The task is to find the biaxial strain in its plane that puts the effective electron mass of MoS2 (single layer) at 0.40 mₑ, with a tolerance of 0.01 mₑ. We calculate with r2SCAN, using VASP. The available settings are -1.2, 0, +1.2 and +2.4 %. There are no runs at any other setting.

The first run is at −1.2 % and gives 0.46 mₑ. We started at one end of the settings and landed too high. So the search continues on the only side left, with 0 %, giving 0.43 mₑ. Draw a straight line through the last two points: it hits the target near +1.2 %. We take +1.2 %, the closest setting, and get 0.40 mₑ. Inside the tolerance. The search finishes after three runs.